To find which of 11 crystals that contain zinc reaches a Debye temperature of 388 K within 7 K, the candidates are calculated one after another with UPET at the PET-OMAD-S level.

Previous calculations have established the volume per atom for each candidate, and the table that follows gathers these results.

```
candidate           volume per atom (Å³)
ZnSe (wurtzite)                   22.374
MgZn3Te4 (P-43m)                  29.303
MgZn3Si4N8 (P1)                   10.366
ZnSe (rock salt)                  18.307
ZnS (P6_3mc)                      19.226
ZnPtSn2 (P-3m1)                   20.756
ZnRh (CsCl type)                  13.112
ZnHgSnSeS3 (P1)                   24.502
ZnCd2S3 (P3m1)                    22.834
ZnBeCdTe3 (Cc)                    27.705
NaZn3 (Cu3Au type)                16.753
```

Earlier results for crystals that contain zinc point to a common trend: where the volume per atom is larger, the Debye temperature is mostly lower. This relation guided the choice of candidates.

Beginning with ZnCd2S3, one obtains a Debye temperature of 249 K. The value lies below the target, which points to a candidate whose volume per atom is smaller. For ZnSe (rock salt), with 18.307 Å³, the result is 300 K. A straight line through the last two points indicates a volume per atom of about 10.496 Å³, and MgZn3Si4N8, whose volume per atom of 10.366 Å³ is the nearest among the rest, returns 761 K. The linear estimate points to a volume per atom of about 16.791 Å³, and among the crystals still available NaZn3, at 16.753 Å³, lies closest. It gives 265 K. Drawing a straight line through the two most recent results places the target at a volume per atom of roughly 15.169 Å³, which leads to ZnRh (13.112 Å³) and a result of 390 K. As this result meets the target within the tolerance, this crystal is the one being looked for, and the search was complete after five runs.